The aim is to find the share of P replaced by As that brings the lattice parameter c of Al3InP4 (I-42m) to 11.22 Å, within 0.02 Å. Each run is a PET-OMAD-S calculation in UPET. For reference, the available settings are 0, 25, 50, 75 and 100 %, and no others.

The search starts at 50 %, with a result of 11.32 Å. This is too high. One run does not show which way to go, so a second run is made at 100 %. It gives 11.54 Å. From the last two runs, a linear estimate gives roughly 27 %. The next run is at 25 %, the nearest available setting, with a result of 11.22 Å. That is close enough to the target of 11.22 Å, and the search stops here.